## Ge2BiSb3Te8 (Cm): pressure required for a target lattice parameter b

Calculations with PBE in GPAW determine at which pressure the lattice parameter b of Ge2BiSb3Te8 (Cm) reaches 4.3195 Å within 0.0070 Å. Runs exist for 0, 1.5, 3 and 4.5 GPa and for no other setting.

We start at 1.5 GPa, which gives 4.2458 Å.

As pressure usually shortens the lattice parameters and the result so far is too low, the search moves to 0 GPa, giving 4.3153 Å. This lies within tolerance, so the search stops after two runs.